Which of these 10 crystals of space group P3m1 has a maximum zone-centre phonon frequency without LO shift of 143.21 cm⁻¹, give or take 20.00 cm⁻¹? We go through them one by one, computing the maximum zone-centre phonon frequency without LO shift with PET-OMat-S in UPET. The earlier calculations give us the bulk modulus of every candidate, as the table shows:

```
candidate     bulk modulus (GPa)
Sn2PbTe2Se                    29
InPdSn                        64
W3Mo5N8                      361
In4Au3Sn2                     43
SrMg2AsP                      50
TaNbC                        220
Ge5Sn2C                       54
NiPtSi                       165
Fe2NCl                        69
Al4Ga4Sb5As3                  50
```

Earlier results for crystals of space group P3m1 show that a higher bulk modulus mostly goes with a higher maximum zone-centre phonon frequency without LO shift, and we use that to pick the next candidate. Our first pick is InPdSn. It comes out at 164.99 cm⁻¹. We're above the target, so we pick Ge5Sn2C, whose bulk modulus of 54 GPa is lower. That gives 509.32 cm⁻¹. For Ge5Sn2C the rule of thumb fails, and the result drifts away from the target. So the bulk modulus isn't everything, and we carry on. We're above the target, so we pick Sn2PbTe2Se, whose bulk modulus of 29 GPa is lower. That gives 136.70 cm⁻¹. This is the one we wanted, and the search ends after three runs.